Picking a crystal by its refractive index from crystals of three elements

I look among 9 crystals of three elements for one with a refractive index of 2.53, within 0.04. Each candidate is calculated separately with LDA in the unnamed plane-wave code. From earlier calculations I already know the minimum direct gap of every candidate:

```
candidate         structure  minimum direct gap (eV)
HfTiO4                F-43m                     4.12
Na3ClO                Pm-3m                     2.19
CsCaH3     cubic perovskite                     2.67
Li2SiO3              Cmc2_1                     5.75
BaSnO3     cubic perovskite                     1.61
Zr2SN2             P6_3/mmc                     1.56
ScInO3             P6_3/mmc                     2.50
MgZnTe2               P-4m2                     1.54
BaTiO3                 P4mm                     2.10
```

In earlier results for crystals of three elements, the minimum direct gap and the refractive index mostly move in opposite directions: a larger minimum direct gap usually means a lower refractive index. I let this guide the search. I start with Zr2SN2. The calculation gives 3.13. I need a lower value, so I go to a crystal with a larger minimum direct gap. For ScInO3, with 2.50 eV, I get 2.16. I draw a straight line through the last two points and read off a minimum direct gap of about 2.14 eV. Among those left, BaTiO3 (2.10 eV) is nearest, and I get 2.52. This is the crystal I was looking for, so the search ends after three runs.